Question: which of 13 films that contain gallium has a surface energy of 0.76 J/m², within 0.05 J/m²? Method: PET-OMAD-S+D3(BJ) in UPET 0.3.1, one candidate per run. Earlier calculations provide these values of the mean nearest-neighbour distance:

\begin{tabular}{lrrr}
\hline
candidate & crystal structure & film & mean nearest-neighbour distance (Å) \\
\hline
AlGa4Sb5(11-20) & R3m & 8.7 Å & 2.625 \\
GaAs(10-10) & wurtzite & 13.7 Å & 2.409 \\
AlGaInP3(11-20) & P3m1 & 8.0 Å & 2.354 \\
AlGaO3(0001) & R-3 & 13.3 Å & 1.857 \\
Ga2In3AsP4(010) & Imm2 & 8.1 Å & 2.427 \\
AlGaInN3(001) & P2\_1 & 4.9 Å & 1.867 \\
Al2GaIn2As5(11-20) & R3m & 8.3 Å & 2.483 \\
GaAlSb2(100) & P-4m2 & 19.6 Å & 2.621 \\
Al3Ga2As3P2(11-20) & R3m & 7.9 Å & 2.375 \\
GaIn2AsP2(100) & Imm2 & 8.2 Å & 2.446 \\
Ga5As4P(11-20) & R3m & 4.0 Å & 2.373 \\
Ga3InN4(010) & Cm & 8.2 Å & 1.922 \\
AlGaInAs3(010) & Imm2 & 4.1 Å & 2.447 \\
\hline
\end{tabular}

Earlier data on films that contain gallium link the mean nearest-neighbour distance to the surface energy. A larger mean nearest-neighbour distance there mostly means a lower surface energy. This directs the search.

1. AlGaInN3(001) is calculated first. It gives 2.43 J/m².
2. Too high. AlGa4Sb5(11-20) is chosen next for its larger mean nearest-neighbour distance of 2.625 Å. The result is 0.79 J/m².

This crystal is the match. The search took two runs.